# Setting the transverse strain of AlN (wurtzite) by way of the strain along [0001] under uniaxial stress

The target for AlN (wurtzite) is a transverse strain of 0.71 %, within 0.07 %. The setting to find is the strain along [0001] under uniaxial stress, and MEAM calculations in LAMMPS 22 Jul 2025 are used for it. Calculations can be done at -2, -1, +1 and +2 % and at no other setting.

The search begins at +2 %, with a result of -0.64 %. We are too low at the moment. Since a crystal that is stretched in one direction usually shrinks across it, +1 % is the sensible next step. It comes out at -0.33 %. The linear estimate from the last two runs is about -2.4 %. The closest available setting is -2 %, and it gives 0.70 %. That matches 0.71 % within the tolerance, so no more runs are needed.